**Target effective hole mass in crystals of four elements**

The target is an effective hole mass of 0.279 mₑ, within 0.050 mₑ. The candidates are 11 crystals of four elements. They are calculated one after the other with PBEsol in VASP 6.6.1.

We start from earlier calculations of the band gap. The table gives it for every candidate.

| candidate | band gap (eV) |
|---|---|
| MgZnSn6O8 (P1) | 0.9 |
| TiSi2SnO8 (Pm) | 1.6 |
| AlGa3Cd2Se8 (C2) | 1.5 |
| Ga8SbAs6P (Pmm2) | 0.3 |
| Cs2LiBiCl6 (Fm-3m) | 3.5 |
| BaLiTeF (P4/nmm) | 2.6 |
| Rb2YCuCl6 (Fm-3m) | 2.6 |
| Ga4TeSe2S3 (P1) | 0.9 |
| Sr2Hf2TeO5 (I422) | 1.7 |
| Mg3CdTeS3 (P3m1) | 0.9 |
| Al3GaAs2P2 (P3m1) | 1.3 |

Earlier work on crystals of four elements links band gap to effective hole mass. A larger band gap mostly comes with a larger effective hole mass. The choice of candidates follows this.

We start with BaLiTeF, which gives 0.625 mₑ. Too high. Next comes Sr2Hf2TeO5, whose band gap is smaller at 1.7 eV. Its result is 0.346 mₑ. By a linear estimate, the target corresponds to a band gap of about 1.5 eV. Among those left, AlGa3Cd2Se8 (1.5 eV) is closest. The calculation gives 0.292 mₑ. The result matches the target within the tolerance. The search ends with this crystal after three runs.